**Search among crystals of four elements for a wanted band gap**

The question was which of 11 crystals of four elements would give a band gap of 5.49 eV, with a tolerance of 0.20 eV. Candidates were calculated one after the other with TASK in VASP. Before these calculations, the structures were relaxed with PBEsol. Before the search, the mean atomic mass of every candidate was already known. The values are listed here.

```
candidate            mean atomic mass (u)
GaInCdTe4 (I-4)                     115.3
Hg5Te2Se2S (R3m)                    144.8
MnGaInTe4 (I-4)                     107.1
KNa3H4S4 (P1)                        20.0
TaZnCdN3 (C2/m)                      66.8
ZnPb4Te4Se (R3m)                    148.4
K3NaH4S4 (P1)                        22.7
Al2GaInN4 (R3m)                      36.8
Cs2AgBiCl6 (I4/mmm)                  79.5
GaAgHg2Te4 (I-4)                    136.1
AlGaAsP (Pmm2)                       50.7
```

We used a trend seen in earlier results for crystals of four elements: a higher mean atomic mass mostly went with a smaller band gap.

1. GaInCdTe4 was taken first, and its band gap came out at 1.86 eV.
2. Since the value was too low, the next candidate had a lower mean atomic mass. This was KNa3H4S4, with a mean atomic mass of 20.0 u, and it gave 5.57 eV.

With this result close enough to 5.49 eV, the search among the crystals was complete.